We want to know at which pressure the band gap of HgPbS2 (R3m) reaches 0.33 eV, within 0.01 eV. We answer this with SCAN calculations in VASP. The crystal structures used here had been relaxed beforehand with r2SCAN+D3(BJ). Runs are available at 0, 1.5, 3, 4.5 and 6 GPa and at no other settings.

The first run, at 1.5 GPa, gives 0.45 eV. The result is higher than wanted. Which way to move is not yet known from one run, so the next calculation is at 0 GPa. It gives 0.52 eV. At 4.5 GPa, the available setting closest to the linear estimate of 4.1 GPa from the last two runs, the result is 0.33 eV. With this result inside the tolerance, we stop after three runs.